We set out to find which biaxial strain in the (001) plane gives Si5C (P2/m) a mean nearest-neighbour distance of 2.072 Å, within 0.001 Å, by calculating with PET-OMAD-S in UPET 0.3.1. Only certain settings are open to the calculations here, namely -2.25, -1.5, -0.75 and 0 %.

We begin at 0 %, which yields 2.078 Å. At this point the value is too high. It is well established that stretching a crystal usually moves its atoms apart, so −1.5 % is the sensible next step. It gives 2.067 Å.

A straight line through the last two runs reaches the target at about −0.82 %. The nearest available setting is −0.75 %, which gives 2.072 Å. That lies within the tolerance, and no further runs are needed.